Which biaxial strain in the (100) plane gives InAgCl4 (C2/m) the mean nearest-neighbour distance I want

Goal: a mean nearest-neighbour distance of 2.5689 Å for InAgCl4 (C2/m), within 0.0006 Å, by adjusting the biaxial strain in the (100) plane. Calculations: PBE+D3(BJ), VASP. The only settings available for runs are -1.5, -0.75, 0, +0.75 and +1.5 %.

First run: 0 %, result 2.5627 Å.

The result so far is too low. Since stretching a crystal usually moves its atoms apart, I moved to +0.75 %, which gives 2.5659 Å.

By a straight line through the two latest results the target lies at about +1.45 %. At +1.5 %, the closest available, I get 2.5693 Å.

That is within the tolerance, so the search ends here.